I searched for the share of Zn replaced by Ag that gave ZnPt (P4/mmm) a volume per atom of 15.2 Å³ within 0.1 Å³, calculating each setting with PET-MAD-S 1.6 in UPET 0.3.1. I was limited to runs at 0, 25, 50, 75 and 100 %, so no intermediate settings were tried.

Starting at 75 %, I got 15.7 Å³. This was too high. With only one result I could not tell which way to move, so the second run was at 100 %, giving 16.2 Å³. A linear estimate from the previous two points gave about 50 %. I ran the nearest available setting, 50 %, which gave 15.3 Å³. That was within the tolerance of the target, so the search stopped there.